Ga2In4As3P3 (Cm): minimum direct gap against shear strain between [001] and [010]

Ga2In4As3P3 (Cm): which shear strain between [001] and [010] gives a minimum direct gap of 0.259 eV, to within 0.005 eV? Calculations with AM05 in SIESTA 5.4.2 should answer this. Geometries: taken from a prior relaxation with r2SCAN. Calculations are limited to the settings 0, +1.8, +3.6 and +5.4 %.

Run 1, at 0 %, gives 0.279 eV. An end setting was used first and its value is too high. Only one side is left to search, and +3.6 % comes next, with 0.225 eV.

From a linear estimate the target lies at about +1.3 %. The run at +1.8 %, as near as is available, gives 0.260 eV. That meets the target of 0.259 eV within tolerance. No further runs needed.